Target in-plane stress of Ge2Se3S (C2): determination of the biaxial strain in the (001) plane

Target: an in-plane stress of 0.43 GPa for Ge2Se3S (C2), within 0.09 GPa, set by biaxial strain in the (001) plane. Runs use PBEsol in VASP 6.6.1. Calculations are available only at -2.4, -1.2, +1.2 and +2.4 %.

Starting at -1.2 % gives -0.46 GPa. Because more stretching needs more tensile stress, a value that is too low calls for a move to +1.2 %. That setting gives 0.45 GPa. The result is within the tolerance, so the search stops here, after two runs.